We search 12 crystals that contain tellurium for an effective electron mass of 0.195 mₑ, within 0.040 mₑ, with one rVV10 calculation in the unnamed plane-wave code per candidate.

Values of minimum direct gap for all candidates, taken from earlier calculations, are as follows.

| candidate | minimum direct gap (eV) |
|---|---|
| ScSiTe3 (P-31m) | 0.882 |
| WTeSe (Cm) | 0.877 |
| Te4H6C13 (P-1) | 1.200 |
| Si4Sn4Te9S3 (P1) | 0.983 |
| GeAs2Te2S2 (R3m) | 0.432 |
| TeH5C5N3 (P-1) | 1.124 |
| WMo3Te5S3 (Cm) | 0.699 |
| ZnPbTe2 (P6_3mc) | 0.990 |
| Sc2Ge2Te5 (P-3m1) | 0.850 |
| As2TeH4C (P2_1/c) | 1.112 |
| Sn4Te2SeS (Pm) | 0.792 |
| TeH4CN2 (P2_12_12) | 1.771 |

Earlier results for crystals that contain tellurium show that those with a larger minimum direct gap mostly have a larger effective electron mass, which guides the choice.

1. For the first candidate, TeH5C5N3, the effective electron mass is 1.289 mₑ.
2. This is too high, so a crystal with a smaller minimum direct gap follows: GeAs2Te2S2 (0.432 eV), which gives 0.144 mₑ.
3. The value falls short of the target, so Sn4Te2SeS, with a larger minimum direct gap of 0.792 eV, comes next and gives 0.202 mₑ.

It is thus the crystal sought, identified after three runs.